Finding the strain along [100] under uniaxial stress at which TiCu (P4/nmm) reaches a target mean nearest-neighbour distance

Question: at which strain along [100] under uniaxial stress does the mean nearest-neighbour distance of TiCu (P4/nmm) reach 2.606 Å, within 0.001 Å? Calculations with PBE in GPAW 26.7.0 answer it. Runs are possible only at -1.6, -0.8, 0, +0.8 and +1.6 %.

The first try uses 0 % and yields 2.608 Å. The current result is too high. It is known that stretching a crystal usually moves its atoms apart. This points to -0.8 %, which gives 2.606 Å. This meets the target of 2.606 Å within the tolerance, and the search stops.